The aim is to find which of 11 crystals that contain lead has a minimum direct gap of 1.675 eV, within 0.100 eV. The minimum direct gap is calculated for one candidate at a time with PBEsol in Quantum ESPRESSO.

For each candidate, the mean atomic mass is available in advance:

| candidate | structure | mean atomic mass (u) |
|---|---|---|
| Ge2Pb3Te5 | R-3m | 140 |
| Sr3Hf2PbO9 | P-3m1 | 65 |
| BaPbO3 | P6_3/mmc | 79 |
| Pb7TeSe6 | C2/m | 147 |
| CsPbCl3 | Pnma | 89 |
| HgPbTe2 | P3m1 | 166 |
| Mg3PbS4 | R3m | 51 |
| CdPb3Te4 | R-3m | 156 |
| PbTiO3 | cubic perovskite | 61 |
| CdPb2SeS2 | P-3m1 | 112 |
| GePb3Te4 | P4/mmm | 151 |

The candidates are crystals that contain lead. For such crystals that contain lead, earlier results link a higher mean atomic mass with a smaller minimum direct gap in most cases. The choice relies on this link.

The first calculation, for CdPb2SeS2, yields a minimum direct gap of 0.654 eV.

To bring the value up, BaPbO3 is calculated next, with a lower mean atomic mass of 79 u. It yields 1.123 eV.

The result is too low, so the next candidate has a lower mean atomic mass: PbTiO3, at 61 u. It gives 1.605 eV.

This crystal meets the target, which ends the search.